This section describes a search for the biaxial strain in the (11-20) plane that brings the minimum direct gap of ZnTe (wurtzite) to 2.055 eV, with a tolerance of 0.020 eV. All runs use DD-RSH-CAM in VASP. These calculations were performed on structures that had already been relaxed at the HSE06 level. Runs are possible at the following settings only: 0, +1, +2 and +3 %.

The initial setting is +1 %, for which the calculation gives 2.358 eV.

With the value too high and the direction unknown, the next run is placed at +3 %, where 2.049 eV is found.

The search therefore ends, the target of 2.055 eV having been reached within the tolerance after two runs.